Finding the pressure that gives GaP (zinc blende) a chosen shortest interatomic distance

The question is at which pressure the shortest interatomic distance of GaP (zinc blende) reaches 2.361 Å, within 0.004 Å. Calculations with r2SCAN in the unnamed plane-wave code answer it. Each run must use one of the settings -1, 0, 3, 7, 15, 30, 50, 75 and 100 GPa.

The first run, at 30 GPa, gives 2.197 Å.

The value so far is too low. It is known that pressure usually brings the atoms closer together. The next setting is chosen on the side this points to. That setting is 0 GPa. It gives 2.361 Å. This value counts as a match for the target of 2.361 Å. The search ends here.